**Search over strain along [111] under uniaxial stress for a target uniaxial stress in TiN (rock salt)**

At which strain along [111] under uniaxial stress does the uniaxial stress of TiN (rock salt) come to -9.13 GPa, within 0.90 GPa? Calculations with PBEsol in the unnamed code are used to answer this. Only the settings -2, -1, +1 and +2 % were available for the runs.

The search begins at +1 %, with a result of 4.32 GPa. So far the result is too high, and because more stretching needs more tensile stress, the search moves to -1 %. There the calculation gives -4.36 GPa.

Linear estimation from the last two runs gives about -2.1 %. At -2 %, the closest setting available, the result is -8.84 GPa. Here the target of -9.13 GPa is met within the tolerance, after three runs in total.

For reference, each run described above appears in the following table, in order of execution.

```
strain (%)  uniaxial stress (GPa)
1                            4.32
-1                          -4.36
-2                          -8.84
```